To find the strain along [0001] under uniaxial stress at which the density of Sc4ZnGa2Ru (R-3m) comes to 5.868 g/cm³ within 0.004 g/cm³, we ran PBEsol calculations in VASP. Runs were only possible at -2.25, -1.5, -0.75 and 0 %.

A first run was made at 0 % and gave 5.782 g/cm³.

Because stretching a crystal usually lowers its density and the last result was too low, the next setting followed directly: −0.75 %. Its run gave 5.810 g/cm³.

A straight line through the last two runs reached the target at about −2.30 %. The nearest available setting was −2.25 %, which gave 5.865 g/cm³.

It lay within the tolerance, and the search stopped there.